## Search among crystals of space group P3m1 for a wanted effective hole mass

Calculations with LAK in VASP were run one candidate at a time to find which of 13 crystals of space group P3m1 had an effective hole mass of 0.97 mₑ, within 0.03 mₑ. The crystal structures had been relaxed beforehand with r2SCAN. The table below gives the band gap for each candidate, taken from calculations made earlier.

| candidate | band gap (eV) |
|---|---|
| Cs3SbAsI9 | 1.6 |
| Zn2Cd4Se5S | 1.5 |
| Zn6SeS5 | 2.7 |
| Cd6SeS5 | 1.6 |
| HfSi3C4 | 1.3 |
| CaZn5O6 | 1.4 |
| AlInSbP | 0.8 |
| CdHgSeS | 0.5 |
| Mg3Zn3SeS5 | 2.8 |
| Al5InSb4As2 | 1.0 |
| ZnHgTeSe | 0.3 |
| Zn2SeS | 2.5 |
| ZnCd7Se8 | 1.5 |

Among crystals of space group P3m1, earlier results indicated that the effective hole mass was mostly larger where the band gap was larger. The search was guided by this.

AlInSbP was taken first, and its effective hole mass came out at 0.25 mₑ.

With the result too low, we chose Cs3SbAsI9, whose band gap of 1.6 eV was larger. Its calculation gave 0.99 mₑ.

This crystal met the requirement, and no further candidates were checked.